# Target volume per atom of MnTe (NiAs type) and the corresponding biaxial strain in the (11-20) plane

The aim is to establish, by PBEsol calculations in VASP, the biaxial strain in the (11-20) plane at which the volume per atom of MnTe (NiAs type) equals 21.63 Å³ to within 0.02 Å³. For this study, calculations are possible at 0, +0.5, +1 and +1.5 % and at no other setting.

We began at 0 %, which gives 21.49 Å³.
It is known that stretching a crystal usually gives it more volume. As the present value is too low, the next run uses +0.5 %, which returns 21.63 Å³.
This meets the target of 21.63 Å³ within tolerance. The search is complete after two runs.